For MgSe (rock salt), the mean nearest-neighbour distance depends on share of Mg replaced by Zn. The aim is a value of 2.7539 Å, within 0.0030 Å. The calculations are done with PET-OMat-S in UPET. The settings at which a calculation may be performed are restricted to 0, 25, 50, 75 and 100 %.

The first result is 2.7402 Å. It comes from the run at 25 %. The value is below the target. The direction is not yet known. A second run at 75 % gives 2.7054 Å.

The last two runs give a straight line. That line hits the target at roughly 5 %. So the next run is at 0 %. It yields 2.7536 Å. This is within the tolerance. The search ends here.